Searching crystals that contain antimony for a given mean nearest-neighbour distance

There are 9 crystals that contain antimony to choose from. We look for one with a mean nearest-neighbour distance of 2.11 Å, within 0.03 Å, calculating one candidate at a time with PBE in the unnamed plane-wave code.

The mean atomic mass of every candidate is already known. The table lists it.

| candidate | structure | mean atomic mass (u) |
|---|---|---|
| ScCd2SbO6 | Fm-3m | 49 |
| Na3SbSe4 | I-43m | 63 |
| In4Sb3As | P-43m | 112 |
| Sr4AlSbO8 | C2/m | 45 |
| In3B4Sb4As3 | R3m | 79 |
| NaZn4Sb2 | R-3m | 75 |
| TaSbP4O10 | Pc | 37 |
| Ba2SbPO6 | Fm-3m | 52 |
| In3Sb2P | I-4m2 | 103 |

In earlier results for crystals that contain antimony, the mean atomic mass and the mean nearest-neighbour distance mostly rise together, so a higher mean atomic mass points to a larger mean nearest-neighbour distance. This rule informs the choice. We begin with ScCd2SbO6, which gives 2.15 Å. The result exceeds the target. We therefore turn to Sr4AlSbO8, whose mean atomic mass of 45 u is lower. Its value is 2.12 Å. The result falls within the tolerance around the target. This crystal is therefore the one looked for, found after two runs.